Crystals that contain manganese with a target bulk modulus: a computational search

We search 11 crystals that contain manganese for a bulk modulus of 155 GPa, allowing a tolerance of 5 GPa. Each candidate is treated individually with UPET 0.3.1 at the PET-OMat-S level.

For each candidate, the volume per atom has been determined in earlier calculations. These values are collected below.

| candidate | volume per atom (Å³) |
|---|---|
| MnFe2Ni4Pd (Pmmm) | 12.1 |
| MnSnO3 (R3c) | 12.3 |
| Li2MnCoAs2 (P-4m2) | 14.8 |
| MnFe3Pd2Pt2 (Pmmm) | 14.1 |
| MnCoNi2B2 (Fmm2) | 8.8 |
| Mn2AlBi (Pmn2_1) | 17.4 |
| Mn3Co4 (R-3m) | 10.3 |
| MnFe2Ni8Pd (P4mm) | 11.5 |
| Ba3CaMn4O12 (P-3m1) | 13.0 |
| MnNi (CsCl type) | 12.4 |
| MnZn6 (Cmmm) | 15.3 |

As earlier results for crystals that contain manganese show, candidates whose volume per atom is larger usually have a bulk modulus that is lower. The search is steered by this trend.

1. The initial candidate, MnFe3Pd2Pt2, returns a bulk modulus of 120 GPa.
2. With the result too low, MnSnO3 is selected for its smaller volume per atom (12.3 Å³). Its calculated value is 152 GPa.

This identifies the crystal sought, and no further candidates need to be examined.